TiAl3CuPt (Amm2), density. Want 7.69 g/cm³, within 0.01 g/cm³. Will scan pressure. r2SCAN calculations in VASP 6.6.1. The available settings are 0, 1.5, 3 and 6 GPa. Nothing in between can be run.

Run 1, at 0 GPa, gives 7.41 g/cm³. So far the value is too low. We know that pressure raises the density. That points to 3 GPa, which gives 7.56 g/cm³. A line through the last two points hits the target near 5.6 GPa. Closest option is 6 GPa. Got 7.69 g/cm³. This is within the tolerance of the target. The search ends.